In this section I look for the biaxial strain in the (0001) plane that brings the band gap of GaN (wurtzite) to 1.675 eV, within 0.020 eV, with calculations done in VASP at the PBEsol level. Only the settings 0, +1, +2 and +3 % were available for the runs.

I started with a run at 0 %, which gives 1.901 eV.

Run one used an end setting and came out too high. That leaves settings on one side only. Next is +2 %, which gives 1.666 eV. This value is sufficiently close to the target, and so no further runs were needed.